Which of these 11 films that contain phosphorus has an electron affinity of 3.674 eV, within 0.040 eV? We calculate the electron affinity one candidate at a time with revTPSS in VASP. All geometries come from an earlier relaxation with r2SCAN. We already have the band gap for all candidates from earlier work, as follows.

| candidate | crystal structure | film | band gap (eV) |
|---|---|---|---|
| In3As2P(100) | I-4m2 | 8.5 Å | 1.06 |
| Al5SbAs3P(11-20) | R3m | 4.0 Å | 2.04 |
| Al2GaAs2P(010) | Imm2 | 5.9 Å | 0.52 |
| BPS4(100) | I-4 | 13.2 Å | 2.32 |
| AlInSbP(11-20) | R3m | 8.5 Å | 1.15 |
| Al7As5P2(110) | – | 14 Å, P at the surface | 0.87 |
| Al4SbAsP2(11-20) | R3m | 8.1 Å | 0.98 |
| In3AsP2(010) | Imm2 | 18.9 Å | 0.77 |
| AlSiP3(001) | Pnma | 12.1 Å | 0.57 |
| Al3In2P5(11-20) | R3m | 8.0 Å | 1.43 |
| AlP(11-20) | wurtzite | 15.4 Å | 1.93 |

For films that contain phosphorus, past results suggest that a smaller electron affinity usually comes with a larger band gap. We pick candidates with that in mind. We began with Al2GaAs2P(010), whose electron affinity comes out at 4.904 eV. The value is too high, so we went for Al5SbAs3P(11-20), which has a larger band gap of 2.04 eV. It gives 3.654 eV. With that, we have found the crystal we wanted, and no further candidates need checking.